This entry searches 9 crystals that contain aluminium for one whose minimum direct gap is 0.63 eV to within 0.10 eV. Candidates are calculated one after another with r2SCAN, using VASP. The mean atomic mass of every candidate is already known and is listed below.

```
candidate	structure	mean atomic mass (u)
Al3GaSe6	Cm	62.4
Al4SbAs3	Pmm2	56.8
GaAlN2	P4/mmm	31.2
Al3GaIn2Sb3As3	Cm	80.9
YSc2AlN4	P4/mmm	32.7
CaAlPO	P6_3mc	28.5
AlIn4P5	I-4m2	64.1
AlIn3As4	Cm	83.9
LaYAl2O6	P2_1/c	37.8
```

Within crystals that contain aluminium, previous results suggest that a higher mean atomic mass usually comes with a smaller minimum direct gap, so the mean atomic mass serves as a guide. The crystal GaAlN2 comes first, and its minimum direct gap turns out to be 2.90 eV. To bring the result down, a crystal with a higher mean atomic mass is needed, and AlIn4P5, with a mean atomic mass of 64.1 u, gives 1.45 eV. A linear estimate through the previous two points places the target at a mean atomic mass near 82.7 u. Of the untried candidates, AlIn3As4 with 83.9 u lies closest and comes out at 0.63 eV. The value is close enough to the target of 0.63 eV, so the search ends with this crystal.